The minimum direct gap of AlB5N6 (P3m1) should come to 1.55 eV, within 0.03 eV. The biaxial strain in the (10-10) plane that achieves this is sought with GFN1-xTB in tblite 0.8.0. The available settings are -3.6, -2.4, -1.2 and 0 %, and nothing in between can be run.

Run one: 0 %, giving 0.88 eV.

Already at an end of the range, the first run gave a value that is too low. That leaves settings on one side only. Next is -2.4 %, which gives 1.31 eV.

From the last two runs, a linear estimate gives roughly -3.7 %. -3.6 % is the nearest setting on offer, and it yields 1.54 eV.

Here the search ends, since the result is within the tolerance.